Among 14 crystals that contain germanium, we look for one that reaches a shear modulus of 41.5 GPa, within 4.0 GPa, calculating each candidate with GFN1-xTB in tblite 0.8.0.

The table below lists the volume per atom of every candidate, taken from earlier calculations.

| candidate | structure | volume per atom (Å³) |
|---|---|---|
| ZrSi4GeN8 | F-43m | 9.8 |
| Si8GeSnC10 | C222 | 11.5 |
| Si3Ge5Sn2 | Imm2 | 24.8 |
| Ge7Sn5 | R3 | 27.0 |
| Si4Ge6SnPb | P1 | 25.1 |
| Si4Ge5Sn | Imm2 | 23.9 |
| Si8GeSn | R3m | 23.0 |
| TiSi4GeN8 | F-43m | 9.3 |
| SiGe | Pmc2_1 | 23.1 |
| GeSiC2 | P-4m2 | 11.8 |
| Si3Ge5SnPb | P1 | 25.4 |
| Si9GePb2C12 | P3m1 | 12.1 |
| Si4Ge5Sn | I-4 | 23.8 |
| Si3GeSn4 | Cm | 27.4 |

Among crystals that contain germanium, a larger volume per atom mostly goes with a lower shear modulus, as earlier results show. The search uses this to choose its candidates.

For GeSiC2, the first candidate, the calculated shear modulus is 123.7 GPa.

This is too high, so the next candidate has a larger volume per atom: Si4Ge6SnPb, with 25.1 Å³. It gives 32.2 GPa.

The last two points, on a straight line, place the target near a volume per atom of 23.7 Å³. We choose Si4Ge5Sn (I-4), whose volume per atom of 23.8 Å³ comes closest, and obtain 36.4 GPa.

A linear estimate gives a volume per atom of about 22.2 Å³. Si8GeSn comes nearest among the remaining candidates, with 23.0 Å³, and its result is 37.5 GPa.

That matches the target of 41.5 GPa, and the search stops after four runs.